Among 15 films with (10-10) faces, a crystal with an ionisation energy of 5.61 eV (tolerance 0.20 eV) was sought. Each candidate was calculated in turn with PBE in CP2K. The crystal structures had been relaxed with PBEsol beforehand. Earlier calculations had given the following values of band gap for the candidates.

```json
[
  {"candidate": "ZnS(10-10)", "crystal structure": "wurtzite", "film": "9.8 Å", "band gap (eV)": 2.359},
  {"candidate": "MgZnO2(10-10)", "crystal structure": "R-3m", "film": "4.3 Å", "band gap (eV)": 0.852},
  {"candidate": "ScAl3In2N6(10-10)", "crystal structure": "P31m", "film": "14.8 Å", "band gap (eV)": 1.719},
  {"candidate": "BaNaP(10-10)", "crystal structure": "P-62m", "film": "13.6 Å", "band gap (eV)": 0.607},
  {"candidate": "Cs3RbI2Br2(10-10)", "crystal structure": "R-3m", "film": "4.5 Å", "band gap (eV)": 0.462},
  {"candidate": "Ge(10-10)", "crystal structure": "P6_3/mmc", "film": "3.5 Å, H-capped", "band gap (eV)": 1.480},
  {"candidate": "BN(10-10)", "crystal structure": "wurtzite", "film": "8.8 Å", "band gap (eV)": 3.771},
  {"candidate": "ScGa2InO6(10-10)", "crystal structure": "P-3m1", "film": "5.7 Å", "band gap (eV)": 2.124},
  {"candidate": "LuF3(10-10)", "crystal structure": "P-3m1", "film": "13.4 Å", "band gap (eV)": 6.882},
  {"candidate": "LiBr(10-10)", "crystal structure": "wurtzite", "film": "10.7 Å", "band gap (eV)": 4.928},
  {"candidate": "AlInO3(10-10)", "crystal structure": "P6_3/mmc", "film": "11.3 Å", "band gap (eV)": 1.350},
  {"candidate": "Cd3Hg3TeSe2S3(10-10)", "crystal structure": "P31m", "film": "6.4 Å", "band gap (eV)": 1.524},
  {"candidate": "Sc2AlGa3N6(10-10)", "crystal structure": "P31m", "film": "9.9 Å", "band gap (eV)": 2.050},
  {"candidate": "TiSiC2(10-10)", "crystal structure": "P6_3mc", "film": "5.6 Å", "band gap (eV)": 1.010},
  {"candidate": "Al6SbAs3P2(10-10)", "crystal structure": "P31m", "film": "18.1 Å", "band gap (eV)": 1.483}
]
```

Among films with (10-10) faces, earlier data showed band gap and ionisation energy mostly rising together: a larger band gap usually meant a higher ionisation energy. Candidates were picked accordingly.

The initial candidate, MgZnO2(10-10), yielded an ionisation energy of 4.03 eV. The value was below the target. ZnS(10-10) followed, with a larger band gap of 2.359 eV, and yielded 5.95 eV. A straight line through the last two results put the target at a band gap of about 2.092 eV. Of the remaining candidates, ScGa2InO6(10-10) came nearest (2.124 eV) and gave 6.70 eV. The rule of thumb failed for ScGa2InO6(10-10), whose result moved further from the target. The band gap was clearly not the only influence, and the search proceeded. Since the value exceeded the target, AlInO3(10-10) was chosen for its smaller band gap of 1.350 eV. The result was 5.67 eV. The result met the target of 5.61 eV within the tolerance, so this was the crystal being sought.